## Finding a crystal with a wanted ionisation energy among films with (010) faces

This search covers 13 films with (010) faces. The aim is an ionisation energy of 6.133 eV, with a tolerance of 0.200 eV, and the ionisation energy is computed with r2SCAN in VASP for one candidate at a time. We did not relax the structures with the same method. They had been relaxed with PBE before these calculations. For each candidate, the band gap is known from previous calculations, as listed below.

| candidate | crystal structure | film | band gap (eV) |
|---|---|---|---|
| SnS(010) | Pnma | 8.1 Å | 1.292 |
| ZrTiO4(010) | P2_12_12 | 5.1 Å | 3.321 |
| Al2Ga2InAs5(010) | Cm | 6.2 Å | 0.651 |
| Al2O3(010) | Pnnm | 14.6 Å | 3.774 |
| La2YSc2InN6(010) | – | 7 Å, La at the surface | 0.625 |
| Y3Sc2InN6(010) | – | 7 Å, Y at the surface | 1.185 |
| TaNO(010) | P2_1/c | 10.1 Å | 0.909 |
| Li2CuO2(010) | Immm | 3.7 Å | 1.123 |
| Al5SbAs3P(010) | Imm2 | 4.1 Å | 1.651 |
| BiSeI(010) | Pnma | 8.4 Å | 2.214 |
| Sb4Te5Se(010) | C2/m | 4.2 Å | 1.627 |
| GaIn5As6(010) | Cm | 19.4 Å | 0.547 |
| Ta2O5(010) | Cmmm | 13.1 Å | 1.303 |

Within films with (010) faces, earlier results link a larger band gap to a higher ionisation energy in most cases. This relation shapes the choice of candidates.

Our first calculation was for Ta2O5(010). Its ionisation energy is 5.895 eV. The result is below the target, which points to a crystal with a larger band gap. Next is Sb4Te5Se(010) (1.627 eV), giving 5.173 eV. Here the rule of thumb fails. Sb4Te5Se(010) moves away from the target, so more than the band gap matters. Since the value is too low, we picked BiSeI(010), which has a larger band gap of 2.214 eV. The result is 6.001 eV. This is within the tolerance, so this crystal is the one sought.